A search over the biaxial strain in the (0001) plane for the density of W2SeS3 (P-3m1)

The density of W2SeS3 (P-3m1) depends on the biaxial strain in the (0001) plane, and the task is to find the setting at which it equals 8.35 g/cm³ within 0.03 g/cm³. All calculations use SevenNet-0+D3(BJ) in SevenNet. It should be kept in mind that the runs are restricted to the settings -1.2, 0, +1.2 and +2.4 %.

Starting at 0 %, the calculation returns 8.29 g/cm³. Stretching a crystal usually lowers its density, as is known from physics. With the current value too low, this fixes the side on which the next setting lies, and −1.2 % was therefore run. Its result was 8.44 g/cm³. The target of 8.35 g/cm³ lies between the results for −1.2 % and 0 %, which are neighbouring settings, yet neither result falls within the tolerance. The closest is 0 %, with 8.29 g/cm³. A straight line between the two results reaches the target at about −0.5 %.